Which of 11 crystals of space group Cmmm that contain silver has a density of states near the Fermi level of 0.367 states/eV per atom, within 0.020 states/eV per atom? To find out, we calculate the density of states near the Fermi level of one candidate after another with PBE in Quantum ESPRESSO. Previous calculations have established the volume per atom of each candidate. These values are collected here.

| candidate | volume per atom (Å³) |
|---|---|
| CoCu2Ag | 13.206 |
| TaAg | 17.827 |
| Ag3Au | 17.820 |
| AlAg | 17.312 |
| AgMo | 16.423 |
| AgRe | 16.256 |
| Al3Ag | 16.834 |
| NiAg7 | 16.950 |
| AgW | 16.825 |
| Ag3Pd | 17.087 |
| MgAg3 | 18.150 |

The choice of candidates is guided by earlier results for crystals of space group Cmmm that contain silver, in which a larger volume per atom mostly came with a lower density of states near the Fermi level.

1. Starting with MgAg3, we obtain a density of states near the Fermi level of 0.282 states/eV per atom.
2. This is too low, so a crystal with a smaller volume per atom is next: Ag3Au, whose volume per atom is 17.820 Å³. It gives 0.270 states/eV per atom.
3. The result for Ag3Au moved away from the target, against the rule of thumb. The volume per atom is evidently not all that counts, and the search continues. To bring the value up, we go to a smaller volume per atom. The candidate Ag3Pd, at 17.087 Å³, gives 0.319 states/eV per atom.
4. A straight line through the last two results places the target at a volume per atom of about 16.369 Å³. The closest remaining candidate is AgMo (16.423 Å³), which gives 0.724 states/eV per atom.
5. Following a straight line through the last two results, the target should lie near a volume per atom of 17.008 Å³. The closest remaining candidate, NiAg7 at 16.950 Å³, gives 0.380 states/eV per atom.

This crystal is the one sought, and the search ends with five runs in total.